The aim is to find the strain along [0001] under uniaxial stress at which the volume per atom of AlGaIn2Se6 (R3) reaches 23.49 Å³, within 0.02 Å³. Calculations with r2SCAN in the unnamed code are used to answer this. The choice is limited to 0, +1, +2 and +3 %, because runs were possible only at these settings.

At 0 %, the first calculation gives 23.35 Å³. Up to this point the value was too low. It is known that stretching a crystal usually gives it more volume, so the search moved to +2 % and obtained 23.61 Å³.

A straight line through the last two runs reaches the target at about +1.1 %. The nearest available setting is +1 %, which gives 23.48 Å³. The difference from the target is within the tolerance, and the search was complete after three runs.